The task is to find, among 10 crystals that contain carbon, one with a volume per atom of 10.1 Å³ ± 0.5 Å³. Candidates are calculated one after another with r2SCAN in the unnamed code.

The mean atomic mass of each candidate is already known and is listed below.

<table>
<tr><th>candidate</th><th>structure</th><th>mean atomic mass (u)</th></tr>
<tr><td>BeAs2C</td><td>P-4m2</td><td>43</td></tr>
<tr><td>SiC</td><td>I-4m2</td><td>20</td></tr>
<tr><td>ZrC</td><td>CsCl type</td><td>52</td></tr>
<tr><td>H2CI2</td><td>Fmm2</td><td>54</td></tr>
<tr><td>SiC5</td><td>P3m1</td><td>15</td></tr>
<tr><td>LaC</td><td>WC type</td><td>75</td></tr>
<tr><td>Ta2C</td><td>CdI2 type</td><td>125</td></tr>
<tr><td>HfC</td><td>wurtzite</td><td>95</td></tr>
<tr><td>KCdCO3F</td><td>P-6m2</td><td>33</td></tr>
<tr><td>BH12C3N</td><td>R3m</td><td>4</td></tr>
</table>

A guide for the search comes from earlier results for crystals that contain carbon. Within this group, a higher mean atomic mass mostly goes with a larger volume per atom.

The first candidate is KCdCO3F, with a volume per atom of 13.9 Å³. The result lies above the target, which points to a lower mean atomic mass. The next candidate is BH12C3N, with 4 u, and it gives 8.2 Å³. The straight line through the two latest results reaches the target at a mean atomic mass near 14 u, so SiC5, at 15 u the nearest remaining choice, is calculated next. It gives 7.2 Å³. SiC5 takes the value further from the target, not closer, which shows that the mean atomic mass is only part of the picture. The search carries on. Because the last result falls short of the target, SiC is taken next for its higher mean atomic mass of 20 u. Its result is 10.3 Å³. This value satisfies the tolerance, and the search among the crystals stops with this one.